Which of these 13 films with (11-20) faces has an electron affinity of 2.55 eV, within 0.08 eV? We find out by running r2SCAN in GPAW 26.7.0 on one candidate at a time. Earlier calculations tell us the band gap of all the candidates. Let us write them down.

```
candidate         crystal structure             film  band gap (eV)
SrAgAs(11-20)              P6_3/mmc            8.9 Å           0.46
AlGaInAs3(11-20)               P3m1            6.2 Å           0.70
BaAgAs(11-20)              P6_3/mmc           11.4 Å           0.30
YAlO3(11-20)                   R-3c           10.6 Å           4.76
ZnCdSe2(11-20)                  R3m            4.1 Å           2.52
GaAlAs2(11-20)                 P3m1           12.0 Å           1.55
ZnHgSe2(11-20)                  R3m            8.3 Å           1.45
Si2Ge(11-20)                   P3m1  3.9 Å, H-capped           2.40
KIO3(11-20)                     R3m            6.2 Å           3.89
Al3BiSbAs(11-20)               P3m1            8.6 Å           1.01
Al4SbAs2P(11-20)               P3m1            6.1 Å           1.00
SnPb2Se3(11-20)               P-3m1            8.6 Å           1.05
NaLuS2(11-20)                  R-3m            3.9 Å           3.55
```

We lean on a trend from earlier results. In films with (11-20) faces, the ones with a larger band gap mostly show a smaller electron affinity, and that tells us where to look. The first candidate is SnPb2Se3(11-20), which gives 3.49 eV. Since we're above the target, we try ZnCdSe2(11-20), with its larger band gap of 2.52 eV. It gives 3.53 eV. The rule of thumb fails for ZnCdSe2(11-20), whose result moves away from the target. We note that band gap isn't all that counts and keep going. Since we're above the target, we try YAlO3(11-20), with its larger band gap of 4.76 eV. It gives 2.04 eV. If we draw a straight line through the last two points, the target sits near a band gap of 3.99 eV. The closest remaining candidate is KIO3(11-20), at 3.89 eV, and it gives 2.56 eV. This crystal fits 2.55 eV, and the search ends here after four runs.